# Finding the biaxial strain in the (11-20) plane that gives CdTe (wurtzite) a target mean nearest-neighbour distance

We want to find the biaxial strain in the (11-20) plane at which CdTe (wurtzite) has a mean nearest-neighbour distance of 2.7933 Å, to within 0.0020 Å, using bond-order in LAMMPS. Runs are only possible at the following settings: -2, -1, 0, +1 and +2 %.

The first run, at +2 %, gives 2.8207 Å.

Our current value is too high. Physics points the way here: stretching a crystal usually moves its atoms apart. Following that, we moved to +1 % and obtained 2.8141 Å.

A linear estimate based on the last two runs suggests about -2.2 %, so the next run is at -2 %, which comes out at 2.7775 Å.

A straight line through the last two runs reaches the target at about -0.7 %. The nearest available setting is -1 %, and it gives 2.7922 Å.

This meets the tolerance, and the search is finished.